Out of 9 crystals of space group Pmm2, we look for a crystal whose minimum optical phonon frequency comes to 75 cm⁻¹, allowing 2 cm⁻¹. Its minimum optical phonon frequency is computed candidate by candidate with PET-OMAD-S in UPET. From earlier calculations, we know the bulk modulus of each candidate. The values are collected in the table below.

| candidate | bulk modulus (GPa) |
|---|---|
| In4SbAs2P | 51.9 |
| LiScTeS | 53.2 |
| AlIn3SbAs3 | 53.2 |
| In8SbAs6P | 52.4 |
| TiTa2MoSi4 | 176.6 |
| Ti3NbSi2Ge2 | 142.4 |
| Ga3InSbP3 | 66.6 |
| Si3Ge3PbC | 77.9 |
| Cu6SiSn | 130.0 |

Earlier results for crystals of space group Pmm2 show that those with a higher bulk modulus mostly have a higher minimum optical phonon frequency as well. This trend guides the choice of which candidate to try next.

For the first candidate, Ga3InSbP3, the minimum optical phonon frequency is found to be 49 cm⁻¹. Being below the target, the result points toward a higher bulk modulus, so we calculate Ti3NbSi2Ge2 (142.4 GPa) and find 89 cm⁻¹. A linear estimate from the last two results places the target at a bulk modulus of roughly 115.9 GPa. Among those left, Cu6SiSn, with 130.0 GPa, is nearest, and its result is 74 cm⁻¹. This is within the tolerance around the target of 75 cm⁻¹, so the crystal sought has been found.